## What biaxial strain in its plane brings Ga2AgSbS5 (single layer) to the wanted film height

The task is to find the biaxial strain in its plane at which Ga2AgSbS5 (single layer) has a film height of 12.817 Å, to within 0.020 Å. The film height is calculated with r2SCAN in VASP. Calculations can only be carried out at the following settings: -1, 0, +1 and +2 %.

A first run is made at 0 %, and it gives 12.662 Å.

Since the result is too low and one point alone does not give a direction, a second run follows at +1 %. The result is 12.557 Å.

A linear estimate based on the last two runs gives about -1.5 %. Running at the nearest setting, -1 %, yields 12.803 Å.

This meets the target of 12.817 Å within the tolerance, and the search ends.